### Matching a desired band gap within a set of crystals of space group R-3m

To find a crystal among 11 crystals of space group R-3m whose band gap is 1.985 eV, within 0.100 eV, we run revPBE calculations in Elk for one candidate at a time. Before these calculations, all structures were relaxed with PBEsol.

The following table gives the known mean atomic mass for every candidate.

| candidate | mean atomic mass (u) |
|---|---|
| Sb | 121.76 |
| AlAg | 67.43 |
| KBiS2 | 78.05 |
| TlBiS2 | 119.37 |
| InAgSe2 | 95.16 |
| SrMgS2 | 44.01 |
| InCuO2 | 52.59 |
| InAg | 111.34 |
| RbBiS2 | 89.64 |
| AuPd | 151.69 |
| CaMgS2 | 32.13 |

The choice is guided by a trend seen in earlier results for crystals of space group R-3m: a higher mean atomic mass mostly comes with a smaller band gap.

We begin with AlAg, which gives 0.000 eV. The value lies below the target, so the next candidate should have a lower mean atomic mass. We choose CaMgS2 (32.13 u) and obtain 2.756 eV. A linear estimate from the last two results suggests a mean atomic mass near 42.01 u. The closest remaining candidate is SrMgS2, at 44.01 u, which yields 2.653 eV. Since the result is too high, we move to InCuO2, whose mean atomic mass of 52.59 u is higher. Its result is 0.429 eV. Here the search comes to an end without success. According to the guiding rule and the values computed so far, the wanted crystal should have a mean atomic mass from 44.01 u to 52.59 u, but no untried candidate lies in that range. The nearest result was that of SrMgS2, 2.653 eV.